## Matching a wanted ionisation energy within films that contain tantalum

Among 8 films that contain tantalum, we look for an ionisation energy of 8.2 eV within 0.1 eV, calculating one candidate after another with HSEsol in VASP. The crystal structures had been relaxed with PBEsol before these calculations.

Earlier calculations give the band gap of each candidate:

```
candidate	crystal structure	film	band gap (eV)
TaAlO4(001)	–	10 Å, O at the surface	4.48
TaAlTeO3(001)	–	10 Å, Te at the surface	0.58
LaTaO4(110)	C2/m	7.7 Å	5.71
TaAlSeO3(001)	–	10 Å, Se at the surface	1.89
TaInO4(001)	P2/c	10.3 Å	4.31
LaTaN2O(110)	Fmmm	11.2 Å	2.11
TaAs(100)	I4_1md	3.4 Å	0.44
ScTaO4(010)	P2/c	11.4 Å	5.58
```

In earlier results for films that contain tantalum, the band gap and the ionisation energy mostly rose together, with a larger band gap matching a higher ionisation energy. This informs which candidate comes next.

The calculation for TaAs(100), the first candidate, yields an ionisation energy of 5.2 eV. The result falls short of the target. We move to a larger band gap and take ScTaO4(010) (5.58 eV), which yields 8.2 eV. That meets the target of 8.2 eV within the tolerance. The search ends here, after two runs.